Screening crystals that contain rubidium for a chosen value of the band gap

Which of 12 crystals that contain rubidium has a band gap of 6.55 eV, within 0.20 eV, is settled here by calculating the candidates one after another with HSE06@PBE in GPAW. Prior to the calculations reported here, each structure was relaxed with PBEsol. The mean atomic mass is already known for every candidate and is listed below.

| candidate | mean atomic mass (u) |
|---|---|
| RbK5Cl6 (C2/m) | 41.14 |
| RbInSe2 (R-3m) | 89.56 |
| RbNaBeF4 (P6_3) | 27.64 |
| Rb4Br3Cl (Im-3m) | 77.13 |
| Rb2ClF (P4/mmm) | 56.35 |
| Rb4PdPtCl8 (I4/mmm) | 66.21 |
| CsRbZn2Br6 (P-6m2) | 82.86 |
| RbLiNb2O6 (R32) | 37.42 |
| CsRbGe2Cl6 (Pm) | 57.63 |
| Rb3TaO8 (I-42m) | 47.11 |
| CsRbCd2Br6 (Fm-3m) | 92.26 |
| RbTlPb2I6 (P4/mmm) | 146.56 |

Within crystals that contain rubidium, earlier results show that the band gap is mostly smaller where the mean atomic mass is higher. This tendency guides the selection.

For RbTlPb2I6, the first candidate, the band gap comes out as 1.84 eV.

With the value too low, Rb4Br3Cl follows, having a lower mean atomic mass of 77.13 u. It gives 5.50 eV.

According to a linear estimate from the last two results, the target lies at a mean atomic mass of about 57.21 u. Among those left, CsRbGe2Cl6 is nearest (57.63 u) and gives 4.62 eV.

Against the rule of thumb, CsRbGe2Cl6 lands further from the target, which shows that mean atomic mass alone does not decide the outcome. The search goes on. To bring the value up, the next candidate is RbNaBeF4, whose mean atomic mass is lower at 27.64 u. The result is 8.42 eV.

The last two results, joined by a straight line, point to a mean atomic mass of about 42.40 u. With 41.14 u, RbK5Cl6 comes closest of the remaining candidates. Its result is 6.54 eV.

The tolerance is satisfied, which identifies this crystal as the one the search was looking for.